### Finding a crystal with a wanted ionisation energy among single layers

I searched 10 single layers for an ionisation energy of 5.378 eV, allowing 0.100 eV. The calculations were made with revPBE in Quantum ESPRESSO 7.5, one candidate after another. The crystal structures had been relaxed beforehand with PBEsol.

The following table gives the band gap of the candidates, taken from earlier calculations.

| candidate | band gap (eV) |
|---|---|
| ZrHf2Ti2S10 | 0.647 |
| LuCl3 | 5.559 |
| CrBrO | 0.584 |
| ScCl3 | 4.000 |
| HfSe2 | 0.589 |
| Hf3Se2S4 | 1.034 |
| Cr2BrClO2 | 0.670 |
| Hf3SeS5 | 1.171 |
| HfS2 | 1.318 |
| Hf3Se5S | 0.691 |

For single layers, earlier results indicate that the ionisation energy is mostly higher where the band gap is larger. The choice of candidates followed this.

1. The search began with HfS2, which gave 6.277 eV.
2. The result being too high, the next candidate was CrBrO, which has a smaller band gap (0.584 eV). It gave 5.095 eV.
3. Joining the last two results by a straight line suggests a band gap of about 0.760 eV. I took Hf3Se5S (0.691 eV), the nearest of those left, and obtained 5.501 eV.
4. That is too high, so I took a crystal with a smaller band gap next: HfSe2, with a band gap of 0.589 eV. It gave 5.382 eV.

This is the crystal I was looking for, so the search ends here.